**Worked example: tuning the electron affinity of Bi4Sb2Te9 (single layer) through the share of Te replaced by S**

Using SIESTA 5.4.2 and vdW-DF-C09, we search for the share of Te replaced by S at which Bi4Sb2Te9 (single layer) reaches an electron affinity of 4.87 eV within 0.05 eV. Before these calculations, all structures were relaxed with a different method, PBEsol. Calculations are available only at the following settings: 0, 33.3, 55.6, 77.8 and 100 %.

The first run, at 0 %, gives 4.37 eV. Here the first result is too low, and it came from an extreme setting. That leaves settings on one side only. Taking 55.6 % next, we obtain 4.90 eV. This is within the tolerance, so the search ends.